**Adjustment of strain along [001] under uniaxial stress toward a set mean nearest-neighbour distance for BaHf2PbO6 (Pmm2)**

The mean nearest-neighbour distance of BaHf2PbO6 (Pmm2) was to be brought to 2.172 Å, within 0.001 Å, by choosing the strain along [001] under uniaxial stress. Each run used PBEsol in ABINIT. Runs were possible only at 0, +0.8, +1.6 and +2.4 %.

The first run, at 0 %, gave 2.176 Å. The search opened at an extreme setting. The value there exceeded the target, so the next run moved inward to +0.8 %, which yielded 2.175 Å. Since the last step had not gone far enough, the search continued to +1.6 %, which gave 2.172 Å. As this lay within the tolerance, the search stopped here, having used three runs.

Below is the full sequence of runs, given in the order they were performed.

| strain (%) | mean nearest-neighbour distance (Å) |
|---|---|
| 0 | 2.176 |
| 0.8 | 2.175 |
| 1.6 | 2.172 |